At which biaxial strain in the (100) plane does the mean nearest-neighbour distance of B3P2N (Imm2) reach 1.7512 Å, within 0.0010 Å? We answer this with calculations using GFN1-xTB in tblite. Runs are available at 0, +1, +2 and +3 % and at no other settings.

We start at 0 % and get 1.7316 Å.
The result is too low, and stretching a crystal usually moves its atoms apart. Following that, we choose +2 % for the next run and obtain 1.7505 Å.
That result is close enough to 1.7512 Å, and we can stop.